Which of the crystals of space group P3m1 has the wanted effective electron mass

Which of 9 crystals of space group P3m1 has an effective electron mass of 0.091 mₑ, within 0.020 mₑ? The effective electron mass is calculated for one candidate at a time, with optB88-vdW in VASP 6.6.1. All structures come from an earlier relaxation with PBE+D3(BJ).

From earlier calculations, we already have the minimum direct gap for each candidate:

| candidate | minimum direct gap (eV) |
|---|---|
| Ga2SeS | 1.0 |
| Zr2SeS3 | 1.0 |
| Sn4Se5S3 | 0.7 |
| WMoSe2S2 | 1.5 |
| Ga8TeSe7 | 0.4 |
| Ga7InSe8 | 0.5 |
| Ga3InSe2S2 | 0.8 |
| Mo4SeS7 | 1.3 |
| Sn3SeS5 | 1.1 |

Earlier results for crystals of space group P3m1 show a trend. Those with a larger minimum direct gap mostly have a larger effective electron mass. This guides the choice.

1. The search begins with Sn3SeS5. It gives 0.363 mₑ.
2. Too high. We move to a smaller minimum direct gap and pick Sn4Se5S3 (0.7 eV). The result is 0.301 mₑ.
3. The value is above the target. Next is Ga8TeSe7, with a smaller minimum direct gap of 0.4 eV. It gives 0.087 mₑ.

That is close enough to 0.091 mₑ. The search ends after three runs.